Using PBEsol in VASP, we calculate the mean nearest-neighbour distance of one candidate after another from 8 crystals of three elements until one comes within 0.02 Å of 2.06 Å. The table below gives the mean atomic mass of each candidate, which is known in advance.

```
candidate  structure  mean atomic mass (u)
NbCu3O4        P-43m                  43.4
Fe3Co4Ni       P-6m2                  57.7
Ta2PtRu       I4/mmm                 164.5
Mn4Fe3Pt        Pmmm                  72.8
Sc2BN3         P-3m1                  23.8
ZnHgS2            Cm                  82.5
Ni2RuMo         Pmmm                  78.6
MnAuS2          R-3m                  79.0
```

Within crystals of three elements, earlier calculations suggest that a higher mean atomic mass usually comes with a larger mean nearest-neighbour distance. That tendency guides which candidate is tried next.

The first candidate is Fe3Co4Ni, whose mean nearest-neighbour distance comes out as 2.46 Å.

That is too high, so the next candidate is a crystal with a lower mean atomic mass: Sc2BN3, whose mean atomic mass is 23.8 u. It gives 2.07 Å.

The result fits the target, so this is the crystal in question. In all, two runs were made.